## Screening films that contain oxygen for a target electron affinity

Our question: which of 9 films that contain oxygen has an electron affinity of 3.258 eV, within 0.050 eV? We calculate the electron affinity for one candidate at a time, with r2SCAN+D3(BJ)-ATM in the unnamed plane-wave code. Keep in mind where the structures come from. They were relaxed earlier with r2SCAN. The table below lists the band gap for each candidate. These values come from earlier calculations.

| candidate | crystal structure | film | band gap (eV) |
|---|---|---|---|
| ScIn2Cu3O6(010) | C2/m | 9.8 Å | 0.86 |
| MgZn4O5(110) | I4/mmm | 8.5 Å | 1.70 |
| LiNbO3(001) | C2/c | 14.7 Å | 3.19 |
| LaYO3(10-10) | R32 | 6.9 Å | 3.23 |
| ZrHf3O8(100) | Cmmm | 6.8 Å | 4.56 |
| AlInCu2O4(10-10) | P-3m1 | 13.3 Å | 0.63 |
| KNa2AsO4(100) | I-42m | 14.3 Å | 3.90 |
| LiNbO2(11-20) | P6_3/mmc | 4.3 Å | 0.22 |
| TiO2(11-20) | P6_222 | 6.7 Å | 3.16 |

Among films that contain oxygen, a larger band gap mostly goes with a smaller electron affinity. This guides our choice.

The first candidate is TiO2(11-20). Its electron affinity comes out at 4.003 eV.

Too high, so the next pick has a larger band gap. That is ZrHf3O8(100), at 4.56 eV, and it comes out at 3.176 eV.

Fit a straight line to the last two points. The target falls at a band gap of roughly 4.42 eV. We pick KNa2AsO4(100) (3.90 eV), the nearest one left. We get 2.647 eV.

This is a setback. KNa2AsO4(100) took us away from the target, against the rule of thumb. The band gap alone does not decide the result. We go on. Since the value is too low, a crystal with a smaller band gap is chosen next. This is LiNbO3(001), with 3.19 eV, and it gives 3.277 eV.

That is our crystal. In total we made four runs.